## Target density of GaCuO2 (R3m): determination of the biaxial strain in the (10-10) plane

Calculations with LDA in VASP determine the biaxial strain in the (10-10) plane at which the density of GaCuO2 (R3m) comes to 5.997 g/cm³, within 0.010 g/cm³. The accessible settings are limited to -1.2, 0, +1.2 and +2.4 %.

At -1.2 %, the first result is 6.078 g/cm³.

The value so far is too high. Since stretching a crystal usually lowers its density, the next setting is 0 %, which gives 5.998 g/cm³. The target 5.997 g/cm³ is met within the tolerance, which ends the search after two runs.